# Finding the pressure that gives FeSi (P2_13) the minimum optical phonon frequency we want

Which pressure gives FeSi (P2_13) a minimum optical phonon frequency of 209.01 cm⁻¹, to within 0.40 cm⁻¹? We find out by calculating with PBE in GPAW. Here the calculations cover 0, 2, 4, 6 and 8 GPa and no other settings.

Our first try is at 0 GPa, and it comes out at 206.89 cm⁻¹. Starting at an end of the range, we get a value that is too low. That leaves one direction to search in. 4 GPa comes next and gives 211.43 cm⁻¹. A straight line through the last two runs hits the target at about 1.9 GPa. The nearest setting we can use is 2 GPa, and it gives 209.19 cm⁻¹. That falls inside the tolerance around the target, and we are done after three runs.